My aim was to find a crystal among 13 crystals of space group P3m1 with an effective hole mass of 0.47 mₑ, allowing a deviation of 0.03 mₑ. Each candidate was calculated separately with vdW-DF-cx in SIESTA.

For each candidate, the band gap is known from earlier calculations, as shown in the following table.

| candidate | band gap (eV) |
|---|---|
| ScGe2SbTe5 | 0.38 |
| GaIn3Se3S | 0.33 |
| Zn6Se5S | 1.41 |
| MgZnSe2 | 1.75 |
| GaAlN2 | 2.79 |
| Mg3Zn2CdSe6 | 1.47 |
| MgZn3Se4 | 1.51 |
| MgZn3S4 | 2.34 |
| Mo2SeS3 | 0.74 |
| Ga6In2Te3Se5 | 0.30 |
| Ba3SiSe | 0.50 |
| Hf3Se2S4 | 0.51 |
| Mg2ZnCdO4 | 0.80 |

Earlier results for crystals of space group P3m1 show that those with a larger band gap mostly have a larger effective hole mass. I used this to guide my choice.

The search started with GaAlN2, whose effective hole mass turned out to be 0.63 mₑ. The value was too high. I therefore picked MgZn3S4, with a smaller band gap of 2.34 eV, and got 0.49 mₑ. So this is the crystal I was searching for, and I stopped at this point.